## Screening crystals that contain germanium by their effective hole mass

We wish to identify which of 9 crystals that contain germanium comes within 0.06 mₑ of an effective hole mass of 2.73 mₑ. Each candidate is calculated separately in VASP with PBE. Earlier calculations have already given the band gap of every candidate. These values are collected in the following table.

| candidate | band gap (eV) |
|---|---|
| ZrTiGe2O6 (I4mm) | 1.720 |
| Mg3ZnSi2Ge2N8 (P1) | 2.950 |
| Hf3GeO8 (Pmmm) | 1.475 |
| SiGeSn2O8 (C2/m) | 1.114 |
| Ge4SnTe4S (R3m) | 0.576 |
| LiTaGeO5 (Pnma) | 3.904 |
| Ta2GeSnO8 (I-4) | 0.574 |
| LiAgGeO3 (Pmm2) | 0.595 |
| Si6GeC7 (I-4m2) | 1.360 |

Earlier results for crystals that contain germanium show that those with a larger band gap mostly have a larger effective hole mass. We use this trend to guide our choice.

Our starting candidate is Hf3GeO8, whose effective hole mass is found to be 2.08 mₑ. The result lies below the target. We therefore turn to Mg3ZnSi2Ge2N8, which has a larger band gap of 2.950 eV, and obtain 1.36 mₑ. Here the rule of thumb fails: the result for Mg3ZnSi2Ge2N8 is further from the target. The band gap is a useful guide, but not a complete one. We are below the target, so we look for a larger band gap. The choice falls on LiTaGeO5, with 3.904 eV, which gives 2.70 mₑ. With this result we have found the crystal we were looking for, and no further candidates need to be examined.